Goal: a volume per atom of 9.35 Å³ for Si3N4 (I-43d), within 0.01 Å³, by choosing the strain along [111] under uniaxial stress. Method: LDA, run in SIESTA. Only the settings -2, -1, 0, +1 and +2 % are open to us.

The search starts at 0 %, which gives 9.46 Å³. At this point the value is too high. A known fact helps here: stretching a crystal usually gives it more volume. It points the search toward -1 %. The value for -1 % is 9.40 Å³. Draw a straight line through the last two results. It meets the target near -1.8 %. We run the nearest setting, -2 %, and get 9.34 Å³. This falls within the tolerance. No further runs are needed.